On the biaxial strain in the (0001) plane required for a prescribed density of Al6Sb3As2P (P3m1)

The question addressed here is at which biaxial strain in the (0001) plane the density of Al6Sb3As2P (P3m1) reaches 3.711 g/cm³, within 0.006 g/cm³. It is answered by PBEsol calculations in VASP 6.6.1. Within the present scheme, calculations are possible exclusively at 0, +0.75, +1.5 and +2.25 %.

A first calculation at 0 % gives 3.831 g/cm³. The current value is too high. It is known that stretching a crystal usually lowers its density. The search therefore moves to +0.75 %, which yields 3.789 g/cm³. Linear estimation from the last two results places the target near +2.14 %. The closest setting available is +2.25 %, where the value is 3.708 g/cm³. Since this is within the tolerance, the search terminates here, having required three runs.